### Adjusting biaxial strain in the (001) plane to reach a specified density in YSc2In2N5 (Imm2)

At which biaxial strain in the (001) plane does the density of YSc2In2N5 (Imm2) reach 6.40 g/cm³, within 0.02 g/cm³? Calculations with r2SCAN in the unnamed code are used to find it. Only the settings -2, -1, 0, +1 and +2 % are available for runs.

Run 1, at 0 %: 6.32 g/cm³.

The result so far is too low, and stretching a crystal usually lowers its density. This points to -1 %. Result: 6.41 g/cm³.

This matches the target within tolerance. Two runs in total.